Calculations with PBEsol in VASP were used to find the pressure giving TaNbC2 (P-3m1) a change in volume per atom of -5.27 %, within 0.20 %. Runs were possible only at the following settings: 4, 8, 12 and 16 GPa.

The run at 12 GPa came first and gave -4.16 %. The result exceeded the target, but a single run gave no direction. A second run at 8 GPa gave -2.86 %. A linear estimate from the last two runs put the target at about 15.4 GPa. The run was made at 16 GPa, the nearest available, and gave -5.38 %. The value lay within the tolerance, which ended the search.